We want the band gap of LuYTa2O8 (C2) to be 5.271 eV, within 0.010 eV. The question is which biaxial strain in the (001) plane gives this. Calculations with mBJ in VASP 6.6.1 answer it. Structure relaxation was done earlier, with r2SCAN. Only the following settings can be computed: -2.4, -1.2, 0, +1.2 and +2.4 %.

At +1.2 %, the first calculation gives 5.365 eV. Too high. With one point we cannot tell which way to move. So we try -1.2 %. The result is 5.265 eV. This meets the target of 5.271 eV within the tolerance. The search took two runs.